For Zr3HfO8 (Amm2), the biaxial strain in the (001) plane giving a minimum direct gap of 4.346 eV within 0.010 eV is sought through PBE calculations in GPAW. We considered exclusively the values -3, -2, -1 and 0 %.

Starting from 0 %, the result is 4.235 eV. Here the first setting, taken from one end of the range, gave too low a result. Consequently, the search moves to -1 %, which gives 4.304 eV.

Following a straight line through the latest pair of runs points to roughly -1.6 %. The calculation at -2 % returns 4.371 eV. Between the adjacent settings -2 % and -1 %, the results enclose the target of 4.346 eV. Neither lies within the tolerance, however. The best available setting is -2 %, giving 4.371 eV. A linear estimate puts the target at roughly -1.6 %.